The goal is a density of 5.873 g/cm³ for TiWO5 (Amm2), with a tolerance of 0.020 g/cm³. We vary the biaxial strain in the (001) plane and calculate each case with PET-OMAD-S in UPET 0.3.1. The available settings are limited to -2.4, -1.2, 0, +1.2 and +2.4 %. Other settings cannot be computed.

A first calculation at 0 % gives 5.734 g/cm³. Here the result is too low. Since stretching a crystal usually lowers its density, we can tell where to look rather than guess. The next run uses −2.4 %, and it yields 5.886 g/cm³. That is close enough to 5.873 g/cm³, and we can stop here.